**A screen of crystals of space group P-3m1 for a chosen mean nearest-neighbour distance**

This search asks which of 11 crystals of space group P-3m1 reaches a mean nearest-neighbour distance of 2.554 Å, within 0.020 Å. The mean nearest-neighbour distance is computed for a single candidate at each step, with PET-OMat-S in UPET.

The table below gives the known mean atomic mass of each candidate.

| candidate | mean atomic mass (u) |
|---|---|
| Al6Co3AgIr2 | 69 |
| CuAuPd2Sn2 | 118 |
| Ta4V6GaSi | 94 |
| Ge3SeS2 | 60 |
| Zr5TaSi2C4 | 62 |
| Ti2NbN3 | 38 |
| Al2GaH9 | 11 |
| ZrTi2N3 | 38 |
| MnCo2 | 58 |
| ZnCu5 | 64 |
| Ti4In2BO | 56 |

Among crystals of space group P-3m1, a higher mean atomic mass has mostly gone with a larger mean nearest-neighbour distance in earlier results, which helps us decide what to try. The first candidate is MnCo2, with a mean nearest-neighbour distance of 2.423 Å. That is too low, so the next candidate should have a higher mean atomic mass: ZnCu5, with 64 u. It gives 2.557 Å. That meets the target of 2.554 Å, and this crystal is the one we were after.